This search looks for the pressure at which the elastic constant C11 of PbS (rock salt) comes to 181.0 GPa, within 2.0 GPa, using PBEsol in VASP 6.6.1. Our setup supports runs at 0, 1, 2 and 3 GPa only.

The search begins at 0 GPa, with a result of 149.0 GPa. The opening run at the extreme setting falls short of the target. This leaves settings on one side only, and 2 GPa comes next, with a result of 170.5 GPa.

From a linear estimate on the last two points, the target lies at about 3.0 GPa. The run at the nearest setting, 3 GPa, gives 182.1 GPa. That is within the tolerance, which ends the search after three runs.